Finding the biaxial strain in the (010) plane that gave Cd6TeSe5 (Cm) a set mean nearest-neighbour distance

The question was at which biaxial strain in the (010) plane the mean nearest-neighbour distance of Cd6TeSe5 (Cm) came to 2.668 Å, within 0.001 Å. This was answered by PBEsol calculations in VASP. Only the settings 0, +0.75, +1.5 and +2.25 % were available for runs.

First run at 0 %: 2.649 Å.

So far the result was too low. It is known that stretching a crystal usually moves its atoms apart. On that basis +1.5 % was chosen next. It gave 2.662 Å.

The last two results, joined by a straight line, put the target near +2.19 %. The next run was at +2.25 %, the closest available, and gave 2.668 Å.

The search ended here, since the result was inside the tolerance. Total: three runs.

The full list of runs, in order of execution, is given below.

| strain (%) | mean nearest-neighbour distance (Å) |
|---|---|
| 0 | 2.649 |
| 1.5 | 2.662 |
| 2.25 | 2.668 |